# Finding the share of Se replaced by S that gives CdSe (zinc blende) a chosen bulk modulus

I tried to determine the share of Se replaced by S at which CdSe (zinc blende) reaches a bulk modulus of 60.34 GPa, allowing a deviation of 0.50 GPa. All runs were done with PBEsol in GPAW. I could only run the calculations at 0, 25, 50, 75 and 100 %.

At 50 %, where I began, the value came out as 55.26 GPa. With the value too low and only one point so far, I needed a second run to see the trend. At 25 % I got 53.10 GPa.

I had moved in the wrong direction, so my next run was at 75 %, on the other side. The result was 57.61 GPa. Since the change was in the right direction but too small, I continued to 100 % and got 60.20 GPa. Since this lies within the tolerance, I took it as the final result and stopped.

Here are all the runs described above, in the order in which I carried them out.

```
share replaced (%)  bulk modulus (GPa)
50                               55.26
25                               53.10
75                               57.61
100                              60.20
```